This part asks at which pressure the lattice parameter a of Ga3AsP2 (P3m1) comes to 3.802 Å, with a tolerance of 0.005 Å. To answer this, calculations were run with PBEsol in VASP. It should be kept in mind that runs are possible only at 0, 2, 4, 6 and 8 GPa.

The first run, at 0 GPa, gives 3.896 Å. Because pressure usually shortens the lattice parameters, and the value at this point is too high, it makes sense to move to 2 GPa. This run gave 3.865 Å. Following a straight line through the last two points, the target should be reached at about 6.1 GPa. At 6 GPa, the closest setting available, the result is 3.812 Å. The direction was right, but the step was not large enough, so 8 GPa is tried next and gives 3.789 Å. The search ends without a match. The results for 6 GPa and 8 GPa bracket the target of 3.802 Å, but both are outside the tolerance, and there is no setting between them. The nearest result is 3.812 Å, from 6 GPa. Drawing a straight line between the two results gives an estimate of about 6.9 GPa for the target.